Runs with rev-vdW-DF2 in VASP are used to find the pressure at which ZnAl2GeO6 (P-6m2) has a lattice parameter c of 12.0538 Å, to within 0.0200 Å. Calculations are available only at the following settings: 0, 1.5, 3 and 4.5 GPa.

At 0 GPa, the first run yields 12.3142 Å.

It is known that pressure usually shortens the lattice parameters. With the current value too high, the next run therefore uses 3 GPa and returns 12.0662 Å. That is close enough to 12.0538 Å, and no further runs are made. In total two runs were needed.